**Searching crystals that contain sodium for a target minimum direct gap**

Candidates: 10 crystals that contain sodium. Wanted: a minimum direct gap of 1.06 eV, tolerance 0.20 eV. The minimum direct gap is computed candidate by candidate with PBEsol in SIESTA 5.4.2.

Known formation energies from earlier calculations, listed by candidate:

| candidate | structure | formation energy (eV/atom) |
|---|---|---|
| NaLaZr2O6 | Cm | -3.4070 |
| K2Na3Cl5 | I4/mmm | -2.0296 |
| Cs2NaGaCl6 | P4/mmm | -1.7475 |
| NaLaSn2O6 | P4/mmm | -2.2131 |
| K2Na3I5 | I4/mmm | -1.6035 |
| NaAsF4 | Pmn2_1 | -2.2554 |
| CsNaH2O2 | Pm | -1.3878 |
| Na3ScF6 | Fm-3m | -3.2999 |
| NaLi2CuS2 | P-6m2 | -0.8017 |
| NaLi2LaP2 | P-3m1 | -0.9489 |

Known trend for crystals that contain sodium: as formation energy rises, minimum direct gap mostly falls. The choice of candidates follows this. The search starts with NaLaZr2O6, which gives 3.62 eV. Too high. So the next pick has a higher formation energy. NaLaSn2O6, with -2.2131 eV/atom, gives 1.52 eV. A straight line through the last two results puts the target at a formation energy of about -1.9516 eV/atom. K2Na3Cl5 comes nearest among those left, at -2.0296 eV/atom. It gives 4.89 eV. K2Na3Cl5 went the wrong way. So the formation energy alone does not decide the result. The search continues. We need a lower value, so we choose NaLi2CuS2, with a higher formation energy of -0.8017 eV/atom. Its result is 0.74 eV. Linear estimate: formation energy about -0.8964 eV/atom. Closest left: NaLi2LaP2, at -0.9489 eV/atom. Value: 1.04 eV. This crystal fits. The search is complete after five runs.